Which strain along [100] under uniaxial stress brings the density of B2PN (Amm2) to 2.698 g/cm³, give or take 0.004 g/cm³? The answer comes from PBE+D3(BJ) calculations in ABINIT. No values are stored for settings other than -4.5, -3, -1.5 and 0 %.

At 0 %, the starting run gives 2.644 g/cm³.

It is known that stretching a crystal usually lowers its density. With the current value too low, the next setting is −3 %, and it gives 2.700 g/cm³.

That result is close enough to 2.698 g/cm³, and the search stops after two runs.